### Which of the crystals that contain aluminium has the wanted volume per atom?

Here we search among 11 crystals that contain aluminium for one with a volume per atom of 12.8 Å³, within 0.6 Å³. Each candidate is calculated in turn with PBEsol in the unnamed code.

Each candidate comes with a known mean atomic mass, as listed below.

| candidate | mean atomic mass (u) |
|---|---|
| Al3GaIn2As6 (C2) | 69 |
| AlGa3P4 (P-43m) | 45 |
| Zr5Al2C3 (R-3m) | 55 |
| Al10GaInAs12 (Amm2) | 56 |
| AlInBSb3 (Cm) | 86 |
| Ti3Al2Mo (P-3m1) | 49 |
| Al3Ga2Sb5 (C2) | 83 |
| NaAlTe2 (I-42d) | 76 |
| AlGaBN3 (P3m1) | 25 |
| AlIn3As3P (Pm) | 78 |
| BaAl2O4 (P6_322) | 36 |

For crystals that contain aluminium, earlier results suggest that the volume per atom is mostly larger where the mean atomic mass is higher. We let this guide the search.

We start with AlInBSb3, which gives 26.4 Å³. That is too high, so next comes a crystal with a lower mean atomic mass: Ti3Al2Mo, whose mean atomic mass is 49 u. It gives 15.6 Å³. Going by a linear estimate through the last two results, the target lies at a mean atomic mass near 39 u. Among the remaining crystals, BaAl2O4 is closest with 36 u, and it gives 14.8 Å³. The result is above the target, so we pick a crystal with a lower mean atomic mass. AlGaBN3, at 25 u, gives 9.3 Å³. No untried candidate has a mean atomic mass between 25 u and 36 u, which is where the results so far and the search rule place the wanted crystal. The search therefore closes here, after four runs, with BaAl2O4's 14.8 Å³ as the closest result.